# Searching among crystals of three elements for a chosen effective electron mass

Here, 10 crystals of three elements are candidates for an effective electron mass of 0.36 mₑ, with a tolerance of 0.05 mₑ. Their effective electron masses are calculated singly with r2SCAN, run in GPAW, until one fits. The geometries were not optimised in these calculations but taken from an earlier relaxation with PBEsol.

Each candidate's minimum direct gap is known from earlier work of this kind and is shown in the following table.

| candidate | structure | minimum direct gap (eV) |
|---|---|---|
| CaCrO4 | I4_1/amd | 2.530 |
| AlGa2Sb3 | P3m1 | 0.715 |
| LuTaO4 | P2/c | 4.879 |
| AlInS3 | P6_3/mmc | 1.829 |
| RbAgI2 | P-3m1 | 2.950 |
| NaLuS2 | R-3m | 3.637 |
| YScN2 | P3m1 | 2.197 |
| RbAgBr2 | P-3m1 | 2.881 |
| CdCO3 | R-3c | 4.352 |
| NaLi2F3 | P2/m | 8.557 |

The choice of candidates is guided by a trend seen in earlier results for crystals of three elements, in which a larger minimum direct gap is mostly accompanied by a larger effective electron mass. Beginning with AlGa2Sb3, the effective electron mass is found to be 0.05 mₑ. With the value below the target, AlInS3 is chosen for its larger minimum direct gap of 1.829 eV. Its result is 0.19 mₑ. Linear estimation gives a minimum direct gap of about 3.182 eV for the target. Among the candidates left, RbAgI2 lies nearest at 2.950 eV, and its result is 0.26 mₑ. A linear estimate from the last two results gives a minimum direct gap of about 4.551 eV. CdCO3 is nearest among those left. Its minimum direct gap is 4.352 eV, and it gives 0.58 mₑ. The target should lie near a minimum direct gap of 3.388 eV, by a straight line through the last two results. NaLuS2 has 3.637 eV, the nearest value left. The calculation gives 0.50 mₑ. The results gathered so far, read alongside the guiding rule, place the minimum direct gap of the sought crystal somewhere between 2.950 eV and 3.637 eV. No untested candidate sits within those bounds, and so the search ends here. The closest value came from RbAgI2, with 0.26 mₑ.